The task is to find, among 13 crystals of two elements, one whose mean nearest-neighbour distance is 2.293 Å, within 0.030 Å. Candidates are calculated one after another with PBE+D3(BJ) in GPAW. The mean atomic mass of each candidate is already known and listed below:

```
candidate          mean atomic mass (u)
BiI (rock salt)                     168
CdCl2 (P4_2/nmc)                     61
Se2S (C2)                            63
ZnSe (P6_3mc)                        72
BiSe (rock salt)                    144
GaS (P6_3mc)                         51
WS3 (ReO3 type)                      70
ReCl4 (P2/c)                         66
SbI3 (R-3)                          126
TaO2 (P6_3/mmc)                      71
CdSe (rock salt)                     96
BeBr2 (Ibam)                         56
BeCl2 (CdI2 type)                    27
```

We choose candidates with one rule in mind: in earlier results for crystals of two elements, those with a higher mean atomic mass mostly had a larger mean nearest-neighbour distance.

1. The first candidate is BiI, with a mean nearest-neighbour distance of 3.320 Å.
2. The last value is too high. A lower mean atomic mass points to Se2S, at 63 u, which gives 2.274 Å.

This crystal meets the target, and the search ends after two runs.